**Finding the share of B replaced by Ga that brings BP (zinc blende) to a chosen maximum zone-centre vibration frequency**

This search asks which share of B replaced by Ga gives BP (zinc blende) a maximum zone-centre vibration frequency of 798 cm⁻¹, to within 20 cm⁻¹. Each step is a PBEsol calculation in VASP. Only the settings 0, 25, 50, 75 and 100 % are available for calculation.

Starting at 100 %, we get 359 cm⁻¹. The search starts at an extreme setting, and the value there is too low. That leaves only one direction to go. Setting 50 % comes next and yields 675 cm⁻¹. A linear estimate from the last two results points to about 31 %. We run the closest setting, 25 %, and get 710 cm⁻¹. The last step went the right way but not far enough, so we move on to 0 %. It gives 810 cm⁻¹. That meets the target of 798 cm⁻¹ within the tolerance, so no further runs are needed.